Which of the crystals that contain barium has the transverse speed of sound we need

We are looking among 11 crystals that contain barium for one with a transverse speed of sound of 3.966 km/s, to within 0.090 km/s. Each candidate is calculated separately with PBEsol in Quantum ESPRESSO 7.5.

The table below lists the mean atomic mass of each candidate, which is already known.

```
candidate	mean atomic mass (u)
Ba2SeS (P4/mmm)	96.4
Ba2TaAlO6 (P4/mmm)	57.9
Ba2TiPbO6 (P4mm)	62.6
BaLiAs (P-6m2)	73.1
BaIF (P4/nmm)	94.4
Ba2HN (R-3m)	72.4
Ba3Sr (Fm-3m)	124.9
BaCa3S4 (Pm-3m)	48.2
BaCaLi2H6 (Fm-3m)	19.7
Ba3Zn2Cd (P-3m1)	109.2
KBa2BrO6 (Fm-3m)	49.0
```

A useful guide for crystals that contain barium: in earlier results, a higher mean atomic mass mostly came with a lower transverse speed of sound. We choose candidates with this in mind.

1. The first candidate is Ba3Zn2Cd. Its transverse speed of sound comes out as 1.713 km/s.
2. To bring the value up we choose a lower mean atomic mass: BaCaLi2H6 has 19.7 u and gives 4.013 km/s.

The result lies within the tolerance, so this crystal is the one we wanted.